We searched 8 crystals that contain oxygen for one with a band gap of 0.616 eV (within 0.100 eV). Candidates were calculated one after another with PBE+D3(BJ) in VASP. From earlier calculations we had the following values of mean nearest-neighbour distance for the candidates.

```
candidate,structure,mean nearest-neighbour distance (Å)
CdNiO4,Amm2,1.96
CdSnO2,Cm,2.14
ZnSn5O6,Pm,2.15
Sb3AsO6,P2_1,1.93
Mg2SiO4,I4/mmm,1.81
ZrHfSi2O8,Amm2,1.86
Ca3PbO,Pm-3m,2.60
WMoS2O2,P-6m2,2.23
```

We used a trend from earlier results for crystals that contain oxygen: those with a larger mean nearest-neighbour distance mostly have a smaller band gap. First calculated was CdSnO2, with a band gap of 0.867 eV. Since the result was too high, we chose ZnSn5O6, with a larger mean nearest-neighbour distance (2.15 Å). Its result was 0.579 eV. ZnSn5O6 gave 0.579 eV, which met the target. That was two runs in total.